AlCo (CsCl type): finding the thickness of a film with (110) faces that gives the wanted density of states near the Fermi level

Goal for AlCo (CsCl type): find the thickness of a film with (110) faces that gives a density of states near the Fermi level of 0.92 states/eV per atom, to within 0.02 states/eV per atom. Runs are done in VASP at the PBEsol level. Before these calculations, all structures had been relaxed using PBE. We can set up runs at 6, 8.1, 10.1 and 12.1 Å and at no other setting.

Run 1, at 12.1 Å, yields 0.54 states/eV per atom. First run used the outermost setting, and the value was too low. That leaves settings on one side only. Next: 8.1 Å, which gives 0.76 states/eV per atom. The last step went the right way but not far enough. Further on, at 6 Å, the value is 0.91 states/eV per atom. That is within the tolerance of the target, so the search stops here.